Search among crystals of space group P4_2/mnm for a target minimum direct gap

One candidate at a time, the minimum direct gap of 13 crystals of space group P4_2/mnm is calculated with r2SCAN in VASP until one comes to 6.44 eV, within 0.10 eV.

The volume per atom of each candidate is known from previous calculations:

| candidate | volume per atom (Å³) |
|---|---|
| SiC | 10.7 |
| SnO2 | 12.1 |
| SiO2 | 7.8 |
| BaO | 27.0 |
| Tl3Ru | 24.4 |
| HfNb2O6 | 12.1 |
| In3Fe | 20.9 |
| MgO | 12.3 |
| Ta2ZnO6 | 11.5 |
| NiF2 | 11.0 |
| In3Ru | 22.6 |
| AlSb | 31.1 |
| MgSb2O6 | 11.2 |

The choice follows a trend seen in earlier results for crystals of space group P4_2/mnm: where the volume per atom is larger, the minimum direct gap is mostly smaller.

Starting with SiC gives a minimum direct gap of 3.30 eV.

To bring the value up, SiO2 is taken next, with a smaller volume per atom of 7.8 Å³. It gives 6.51 eV.

It matches the target of 6.44 eV. Search complete after two runs.